Which of 9 crystals that contain lead has a Debye temperature of 193.2 K, within 10.0 K? Runs with vdW-DF-C09 in SIESTA 5.4.2 test one candidate at a time.

Table: mean nearest-neighbour distance for each candidate, from earlier calculations.

| candidate | mean nearest-neighbour distance (Å) |
|---|---|
| CdPbSeS (R3m) | 2.83 |
| PbTiO3 (cubic perovskite) | 2.13 |
| BaPbO3 (cubic perovskite) | 2.34 |
| TaPb2BiO6 (Pmna) | 2.16 |
| Ag2PbS2 (P-3m1) | 2.69 |
| HfTiPb2O6 (P4/mmm) | 2.14 |
| GePb3C2 (Imm2) | 2.41 |
| Ba3Al2Pb2 (Immm) | 3.09 |
| PdPb2 (I4/mmm) | 2.97 |

The choice uses a trend seen before in crystals that contain lead. Crystals of this kind with a larger mean nearest-neighbour distance mostly have a lower Debye temperature.

The first candidate, GePb3C2, gives 209.2 K. Above the target. Next candidate: Ag2PbS2, with a larger mean nearest-neighbour distance of 2.69 Å. Result: 200.0 K. The result is within the tolerance. This crystal is the answer. The search took two runs.